Aim: find the biaxial strain in the (0001) plane at which BaTiO3 (R3m) has a birefringence of -0.2008, within 0.0060. Calculations with LDA in Quantum ESPRESSO. The crystal structures were relaxed beforehand with PBE. Available settings for the runs: -3, -1.5, 0, +1.5 and +3 %. No other values can be run.

Initial setting 0 %. Result: -0.1434.

Result too high, direction unknown from one point. Run at +3 % gives -0.2037.

The target was -0.2008, and this result is within tolerance. Done.